We determine the biaxial strain in the (0001) plane at which WSeS (P6_3mc) has a volume per atom of 18.86 Å³. The tolerance is 0.05 Å³. Calculations use r2SCAN+D3(BJ) as implemented in VASP. Calculations are available only at -1, 0, +1 and +2 %.

The first run, at 0 %, gives 19.17 Å³.

The current result is too high. It is known that stretching a crystal usually gives it more volume. This points to −1 %, which yields 18.86 Å³. It matches 18.86 Å³ within the tolerance. The search ends after two runs.